### Worked example: a target volume per atom among crystals of three elements

Exercise: which of 15 crystals of three elements has a volume per atom of 8.9 Å³, within 0.6 Å³? The volume per atom is calculated with SevenNet-l3i5 in SevenNet, one candidate at a time.

Known beforehand is the mean atomic mass of every candidate:

<table>
<tr><th>candidate</th><th>structure</th><th>mean atomic mass (u)</th></tr>
<tr><td>FeCuP</td><td>P-62m</td><td>50.12</td></tr>
<tr><td>CaNiH3</td><td>cubic perovskite</td><td>20.36</td></tr>
<tr><td>AlIn2As3</td><td>P3m1</td><td>80.23</td></tr>
<tr><td>FeCo2Si6</td><td>P-3m1</td><td>38.02</td></tr>
<tr><td>Si5Ge6Sn</td><td>Cm</td><td>57.91</td></tr>
<tr><td>TaSiGe</td><td>F222</td><td>93.89</td></tr>
<tr><td>YScN2</td><td>P4/mmm</td><td>40.47</td></tr>
<tr><td>MgTi2O5</td><td>Pmmn</td><td>25.00</td></tr>
<tr><td>MgSb2O6</td><td>P4_2/mnm</td><td>40.42</td></tr>
<tr><td>Ga5BAs6</td><td>P3m1</td><td>67.41</td></tr>
<tr><td>CoNi2B3</td><td>Amm2</td><td>34.79</td></tr>
<tr><td>Fe3Ni8Au</td><td>Pmmm</td><td>69.50</td></tr>
<tr><td>ZrTiC2</td><td>R-3m</td><td>40.78</td></tr>
<tr><td>Mg2GeO4</td><td>spinel</td><td>26.46</td></tr>
<tr><td>ZrSnO3</td><td>P4mm</td><td>51.59</td></tr>
</table>

Guide: in earlier results for crystals of three elements, the volume per atom is mostly larger where the mean atomic mass is higher.

Candidate 1 is Si5Ge6Sn, which gives 23.0 Å³. To bring the value down, we choose a lower mean atomic mass. CaNiH3 has 20.36 u and gives 8.8 Å³. This is the crystal sought, found after two runs.